# Finding the thickness of a film with (11-20) faces at which SrAlSi (P-6m2) reaches a target mean nearest-neighbour distance

Exercise: at which thickness of a film with (11-20) faces does the mean nearest-neighbour distance of SrAlSi (P-6m2) reach 2.6737 Å, within 0.0030 Å? Calculations with PBEsol in VASP 6.6.1 answer this. We may compute the crystal at 4.2, 6.4, 8.5 and 10.6 Å and at no other setting.

A first run at 10.6 Å yields 2.7318 Å.
Too high already at the end setting: this leaves only the settings on one side. Trying 6.4 Å next gives 2.6974 Å.
The last step went the right way but not far enough, so the next run is at 4.2 Å, further on. It gives 2.6738 Å.
Close enough to 2.6737 Å, within the tolerance. Done.